**Finding the biaxial strain in the (100) plane that gives Zr3Hf3TiN7 (I4mm) a target volume per atom**

This search asks at which biaxial strain in the (100) plane the volume per atom of Zr3Hf3TiN7 (I4mm) reaches 11.11 Å³, within 0.03 Å³. PET-MAD-S 1.6 calculations in UPET 0.3.1 answer it. The data set contains runs at -3.6, -2.4, -1.2 and 0 % only.

The first run, at 0 %, gives 11.62 Å³. The current value is too high, and stretching a crystal usually gives it more volume. The search therefore continues with -1.2 %, where it finds 11.44 Å³. A linear estimate from the last two runs puts the target near -3.4 %. We run at -3.6 %, the closest setting available, and obtain 11.10 Å³. The result is close enough to the target, and no further run is needed.